At which share of Bi replaced by As does the density of Bi (R-3m) come to 6.6 g/cm³, within 0.2 g/cm³? We determine this with PBEsol in VASP. Calculations are possible at 0, 12.5, 62.5, 87.5 and 100 % and at no intermediate or further settings.

We start at 100 % and obtain 5.9 g/cm³. A first result below the target at the outermost setting leaves only one direction open. The search therefore turns to 62.5 % and finds 7.9 g/cm³. A linear estimate from the last two runs places the target near 87 %. We run at 87.5 %, the closest setting available, and obtain 6.5 g/cm³. This is close enough to the target of 6.6 g/cm³, which ends the search after three runs.